The task is to find a crystal with a maximum zone-centre phonon frequency without LO shift of 295.5 cm⁻¹, within 20.0 cm⁻¹, among 13 crystals that contain silicon. The maximum zone-centre phonon frequency without LO shift of each candidate is computed separately with PET-OMAD-S in UPET 0.3.1.

Earlier calculations give the following values of mean nearest-neighbour distance for the candidates.

```
candidate,structure,mean nearest-neighbour distance (Å)
TaNb3Si2C6,P3m1,1.9892
MoSiC2,P-4m2,1.9232
Cr3Si,Pm-3n,2.2986
SrSiSb,R3,2.7671
Co2NiSi3,P4/mmm,2.3861
Ca2SiSnP4,I-4,2.4205
Si3Ge3N8,R3,1.7662
HfTi2NbSi4,Pmmm,2.6037
NbPtSi2,Pmmm,2.6601
HfTiSi2Ge2,C2,2.6244
WMoSi4,C2/m,2.5918
IrSi2,fluorite,2.4562
La4LuSc3Si4,C2/m,2.9554
```

Earlier results for crystals that contain silicon show that those with a larger mean nearest-neighbour distance mostly have a lower maximum zone-centre phonon frequency without LO shift. This guides the choice of the next candidate. The first run concerns Cr3Si and gives 418.6 cm⁻¹. This result is too high. A crystal with a larger mean nearest-neighbour distance is tried next. That is IrSi2, with a mean nearest-neighbour distance of 2.4562 Å. It gives 306.7 cm⁻¹. The condition is satisfied, and the search is complete after two runs.